At what strain along [0001] under uniaxial stress is the density of Li2MnF6 (P-31c) 3.009 g/cm³, to within 0.005 g/cm³? We find out with MACE-MPA-0 calculations in MACE. Runs are possible only at 0, +1.5, +3 and +4.5 %.

Starting at +4.5 %, the calculation returns 2.942 g/cm³.

Because stretching a crystal usually lowers its density, a value that is too low calls for a step toward +3 %. That run yields 2.977 g/cm³.

A straight line through the last two runs reaches the target near +1.6 %. The nearest available setting is +1.5 %, which gives 3.011 g/cm³.

The value falls within the tolerance. No further run is needed.

Here are the runs, listed in the order in which they were carried out.

```
strain (%),density (g/cm³)
4.5,2.942
3,2.977
1.5,3.011
```